The target is a lattice parameter b of 8.3153 Å for W2MoSi6 (C222), within 0.0200 Å, and the setting to be found is the share of Si replaced by Ge. All runs use PBEsol in Quantum ESPRESSO 7.5. Runs are possible at 0, 33.3, 50, 83.3 and 100 % and at no other setting.

At 50 %, the first calculation gives 8.1085 Å. The value is below the target. With only one run it is not yet clear which direction raises it, so the next run is at 83.3 %, which gives 8.2538 Å. The straight line through the last two points crosses the target at about 97 %. Running at 100 %, the closest available setting, gives 8.3086 Å. That is within the accepted range of the target, so the search finishes here.